Calculations with PBEsol in VASP 6.6.1 serve to determine the pressure at which Al2Ni2CuRu (P-4m2) reaches a mean nearest-neighbour distance of 2.3014 Å, within 0.0040 Å. The accessible settings are limited to 0, 5, 10 and 20 GPa, and no intermediate values can be run.

The search starts at 0 GPa, which gives 2.3928 Å.

Physically, pressure usually brings the atoms closer together. The value so far being too high, the next run uses 5 GPa and produces 2.3654 Å.

A straight line through the last two runs reaches the target at about 16.7 GPa. The nearest available setting is 20 GPa, which gives 2.3028 Å.

This meets the target of 2.3014 Å within the tolerance, and no further runs are needed after three runs.